# A search over strain along [100] under uniaxial stress for the wanted density of HfSi (Pnma)

The goal is a density of 10.148 g/cm³ for HfSi (Pnma), within 0.009 g/cm³. We look for the strain along [100] under uniaxial stress that gives it. The runs use MACE-MPA-0 in MACE. Nothing between the listed points is computed. The available settings are -2, -1, 0, +1 and +2 %.

The first run is at 0 %. It gives 10.076 g/cm³. The value came out too low. What we know is that stretching a crystal usually lowers its density. So -2 % is the sensible next step. It gives 10.163 g/cm³. Between -2 % and 0 % the value crosses the target. We try -1 % in that range and get 10.120 g/cm³. Look at -2 % and -1 %, which sit next to each other. The target 10.148 g/cm³ falls between their results. But neither one is close enough. Of the two, -2 % comes closest, at 10.163 g/cm³. Drawing a line between them, we would hit the target near -1.7 %.

Below is the full list of runs. Each row is one run, in the order it was made.

| strain (%) | density (g/cm³) |
|---|---|
| 0 | 10.076 |
| -2 | 10.163 |
| -1 | 10.120 |